### Finding the strain along [0001] under uniaxial stress at which ZnCdSe2 (P3m1) attains a target volume per atom

This section determines the strain along [0001] under uniaxial stress at which ZnCdSe2 (P3m1) has a volume per atom of 25.322 Å³, to within 0.006 Å³, using PBEsol calculations in Quantum ESPRESSO. Only a fixed set of settings could be run, namely 0, +0.5, +1 and +1.5 %.

At 0 %, the first calculation yielded 25.199 Å³. The last result was too low, and because stretching a crystal usually gives it more volume, the following run used +0.5 %. It returned 25.245 Å³. From a straight line through the previous two runs, I estimated about +1.34 %. The nearest setting available was +1.5 %, where the value came out as 25.323 Å³. With this value inside the tolerance, I ended the search, having made three runs.